**Picking one of the crystals that contain iron by its maximum zone-centre phonon frequency without LO shift**

Which of 8 crystals that contain iron has a maximum zone-centre phonon frequency without LO shift of 169.36 cm⁻¹, within 5.00 cm⁻¹? The maximum zone-centre phonon frequency without LO shift is calculated with MACE-MPA-0 in MACE, one candidate at a time.

Here are the mean nearest-neighbour distances of all candidates, taken from earlier calculations.

\begin{tabular}{lrr}
\hline
candidate & structure & mean nearest-neighbour distance (Å) \\
\hline
Fe3Ni2 & C2/m & 2.490 \\
Mn2Fe3 & Fmmm & 2.430 \\
LiFe6SiGe3 & R3m & 2.435 \\
Cr3FeS8 & R-3 & 2.296 \\
TiFeNi3Pt3 & P-4m2 & 2.623 \\
FeCoPt & C2/m & 2.609 \\
FeCoPt2 & Pmmm & 2.677 \\
FePd2Pt & Heusler & 2.702 \\
\hline
\end{tabular}

The choice is guided by a trend seen earlier for crystals that contain iron. Those with a larger mean nearest-neighbour distance mostly show a lower maximum zone-centre phonon frequency without LO shift.

Candidate 1 is TiFeNi3Pt3. The calculation gives 236.63 cm⁻¹. Above the target. Next is FePd2Pt, with a mean nearest-neighbour distance of 2.702 Å, which is larger. The calculation gives 165.86 cm⁻¹. Since this lies within the tolerance, the search ends with this crystal.